# Search among crystals that contain gold for a crystal with a set formation energy

Among 12 crystals that contain gold, a crystal with a formation energy of -1.555 eV/atom, within 0.050 eV/atom, is sought. Candidates are calculated one after the other with PBE in GPAW 26.7.0. Known values of the mean atomic mass are available for every candidate, as listed here.

```
candidate	mean atomic mass (u)
ScMnAu2O4 (P-3m1)	70
CrAuS2 (R-3m)	78
NiAu (WC type)	128
AuPdSb8 (C222)	128
In3CuAg2Au9 (P3m1)	160
BaTiAl4Au4 (P4mm)	108
CsAuF2 (R-3m)	92
VAuTe2 (P-3m1)	126
Au7Pd3Sn2Bi3 (P3m1)	171
Cs2Au2I3Cl3 (Fmm2)	115
Mg4CuAu3Sn4 (P-43m)	102
RbAgAu6S4 (Cm)	125
```

For crystals that contain gold, it is known from earlier results that a higher mean atomic mass mostly goes with a higher formation energy. Candidates are chosen with this in mind.

A first calculation was made for RbAgAu6S4, giving -0.120 eV/atom. That is too high, so the next candidate should have a lower mean atomic mass: ScMnAu2O4, with a mean atomic mass of 70 u. It gives -1.579 eV/atom. This is the crystal that was looked for, and no further candidates are examined. In total, two runs were required.